## Screening crystals that contain oxygen for a target density

The question addressed is which of 12 crystals that contain oxygen reaches a density of 8.321 g/cm³, within 0.200 g/cm³. The density is obtained candidate by candidate from MACE-MPA-0 calculations in MACE.

For all candidates, the mean atomic mass is available in advance, as shown below.

```
candidate	structure	mean atomic mass (u)
SrCaC2O6	R-3	25
MgSnO2	P-4m2	44
HfTiSn2Pb4O12	I4mm	74
Sr3SeO2	I4/mmm	62
Zr4HfO10	I4/mmm	47
ScPb2BiO6	Fm-3m	76
ZrSnO4	I4_1md	46
Ba3VRhO7	I4mm	56
MgZn2O3	P-3m1	34
CaCo2Si4O12	C2	24
ZrNb2SnO8	I-42m	44
ZrSn2Pb3O9	Cmmm	73
```

Since earlier results for crystals that contain oxygen show a higher density mostly where the mean atomic mass is higher, the candidates are chosen with this in view.

The first calculation, for Zr4HfO10, gives 6.875 g/cm³. The value is below the target. A higher mean atomic mass is therefore sought, and Sr3SeO2 (62 u) is calculated next, giving 4.455 g/cm³. With Sr3SeO2, the result moves in the opposite direction to that suggested by the rule of thumb. The mean atomic mass is clearly not all that counts, and the search continues with the remaining candidates. As the result falls short of the target, the next candidate should have a higher mean atomic mass. HfTiSn2Pb4O12, at 74 u, is chosen and yields 8.816 g/cm³. Drawing a straight line through the two most recent results, one expects the target at a mean atomic mass of roughly 73 u. Among those left, ZrSn2Pb3O9 (73 u) is nearest, and its result is 8.441 g/cm³. This result matches the target within the tolerance, so the crystal is the one being looked for. The search required four runs.